Minimum direct gap of AlGa4As4P (Cm) as a function of biaxial strain in the (001) plane

For AlGa4As4P (Cm), which biaxial strain in the (001) plane gives a minimum direct gap of 0.846 eV, within 0.020 eV? Each run is a PBEsol calculation in the unnamed plane-wave code. The calculations can be done at 0, +0.75, +1.5 and +2.25 % and at no other setting.

The first run is at +2.25 %. It gives 0.595 eV. The first run used a setting at one end of the range. Its result was too low. Only settings on one side remain. The next run uses +1.5 % and gives 0.720 eV. A straight line through the last two runs reaches the target at about +0.74 %. The nearest available setting is +0.75 %. It gives 0.846 eV. That meets the tolerance, and the search stops after three runs.

Below is every run from the text above, in the order of calculation.

| strain (%) | minimum direct gap (eV) |
|---|---|
| 2.25 | 0.595 |
| 1.5 | 0.720 |
| 0.75 | 0.846 |